Among 11 crystals of four elements, which has a maximum zone-centre phonon frequency without LO shift of 792 cm⁻¹, within 20 cm⁻¹? To find out, we calculated the maximum zone-centre phonon frequency without LO shift of one candidate at a time with PBE in the unnamed code. The following table lists the mean nearest-neighbour distance of each candidate, taken from earlier calculations.

| candidate | structure | mean nearest-neighbour distance (Å) |
|---|---|---|
| K2MgFeF6 | C2/m | 2.188 |
| AlIn2SbAs2 | Imm2 | 2.635 |
| InBSbAs | R3m | 2.321 |
| AlInSbN | P3m1 | 2.175 |
| CaZnPI | R3m | 2.726 |
| GaPb2SbO6 | P4/mmm | 2.133 |
| YAgSO | I-4m2 | 2.490 |
| Zr2HfSnO8 | I-42m | 2.049 |
| MgCdSeS | P3m1 | 2.554 |
| AlGaIn2Se6 | R3 | 2.611 |
| HfTi2Pb3O9 | P4mm | 2.034 |

The choice is guided by earlier results for crystals of four elements: those with a larger mean nearest-neighbour distance mostly have a lower maximum zone-centre phonon frequency without LO shift.

The search begins with CaZnPI. Its maximum zone-centre phonon frequency without LO shift is 286 cm⁻¹.

Since the result is too low, we moved to a smaller mean nearest-neighbour distance and calculated GaPb2SbO6 (2.133 Å), obtaining 663 cm⁻¹.

The value lies below the target. A crystal with a smaller mean nearest-neighbour distance is therefore next: HfTi2Pb3O9, whose mean nearest-neighbour distance is 2.034 Å. It gives 848 cm⁻¹.

A linear estimate from the last two results places the target near a mean nearest-neighbour distance of 2.064 Å. The closest remaining candidate is Zr2HfSnO8, at 2.049 Å, which gives 683 cm⁻¹.

We ended the search at this point. Both the values obtained so far and the rule used to pick candidates indicate that the wanted crystal should have a mean nearest-neighbour distance between 2.034 Å and 2.049 Å. No candidate left untried lies in this window. The nearest value came from HfTi2Pb3O9 (848 cm⁻¹).